At what biaxial strain in the (001) plane does Al5AsP4 (I-4) reach a minimum direct gap of 1.48 eV, within 0.02 eV? I addressed this with a series of PBEsol calculations in VASP 6.6.1. Calculations can be carried out only at the following settings: -3, -2, -1 and 0 %.

I started the search at 0 %, which gave 1.82 eV. Starting from an extreme setting gave a value that was too high. With every remaining setting on one side, -1 % was tried next, and the result was 1.71 eV.

A straight line through the last two runs reaches the target at about -3.1 %. The nearest available setting is -3 %, which gave 1.47 eV. This lies within the tolerance around the target of 1.48 eV, so I ended the search after three runs.